This entry looks for a change in volume per atom of 0.49 %, to within 0.08 %, among 13 selenium-doped crystals that contain chlorine, calculating one candidate at a time with PBE in VASP. From earlier runs, the distance to the site's neighbours of each candidate is as follows.

```
candidate  crystal structure                                                                defect  mean distance to neighbours (Å)
Rb3BrCl2               P-6m2                                            Se-doped, cell of 24 atoms                             3.50
NaLiCl2O8               Amm2                                            Se-doped, cell of 24 atoms                             1.67
NaCl               rock salt                                            Se-doped, cell of 32 atoms                             2.95
Cs2HfCl6               Fm-3m                                            Se-doped, cell of 36 atoms                             2.65
LaCl3                 P6_3/m                                            Se-doped, cell of 24 atoms                             3.35
CaHCl               P6_3/mmc                                            Se-doped, cell of 24 atoms                             3.02
K4Br3Cl                Pm-3m                                            Se-doped, cell of 32 atoms                             3.36
K4I3Cl                 Pm-3m                                            Se-doped, cell of 32 atoms                             3.66
CsRb3ICl3              Pm-3m                                            Se-doped, cell of 32 atoms                             3.43
LuBi2ClO4             P4/mmm                                            Se-doped, cell of 32 atoms                             3.62
BaSrCl2F2               Imma                                            Se-doped, cell of 24 atoms                             3.26
BaMgCl2F2                 Cm                                            Se-doped, cell of 24 atoms                             2.63
Na3ICl2                P-3m1  Se-doped, +2.4% biaxial strain in the (0001) plane, cell of 24 atoms                             3.09
```

Within selenium-doped crystals that contain chlorine, earlier results mostly pair a larger distance to the site's neighbours with a smaller change in volume per atom. The selection follows this.

1. A first calculation on Se-doped CsRb3ICl3 returns -1.36 %.
2. Since this falls short, a candidate with a smaller distance to the site's neighbours is chosen: Se-doped Cs2HfCl6 (2.65 Å), which returns 0.84 %.
3. The result lies above the target, so the search moves to a larger distance to the site's neighbours. Se-doped NaCl, at 2.95 Å, gives 1.73 %.
4. Against expectation, Se-doped NaCl lands further from the target. Clearly distance to the site's neighbours is not the only factor, and the search continues. With the value too high, Se-doped K4Br3Cl comes next for its larger distance to the site's neighbours of 3.36 Å, and it gives 0.48 %.

Close enough to 0.49 %. This crystal is the one, found after four runs.